The question here is which pressure brings the lattice parameter a of Y2ScAlO6 (P-6m2) to 3.5042 Å, within 0.0030 Å. We answer it with MS2 calculations in GPAW. Results can be obtained for 0, 3, 6 and 9 GPa and nothing in between.

At 0 GPa, the first calculation comes out at 3.5245 Å.

With the current value too high, we can use a simple physical fact. Pressure usually shortens the lattice parameters. Following this, the search moves to 6 GPa and obtains 3.4873 Å.

Drawing a straight line through the last two results puts the target near 3.3 GPa. We take 3 GPa, the closest setting on offer, and get 3.5052 Å.

That is within the tolerance, so the search ends here after three runs.